The aim is to set the share of Sb replaced by As so that AlGa4Sb5 (Imm2) reaches a lattice parameter b of 21.899 Å, to within 0.080 Å. Calculations with MACE-MPA-0 in MACE are used for this. Runs are only possible at 0, 40, 60, 80 and 100 %.

We start at 80 %. The result is 20.570 Å. This falls short of the target. One result alone does not show the direction, so the next run is at 60 %. It returns 20.866 Å. Closer, but not there yet. Going further, to 40 %, gives 21.218 Å. Fit a straight line to the last two points. It meets the target at about 1 %. So the next run is at 0 %, the nearest setting, and gives 21.920 Å. The result falls within the tolerance. No further runs are needed.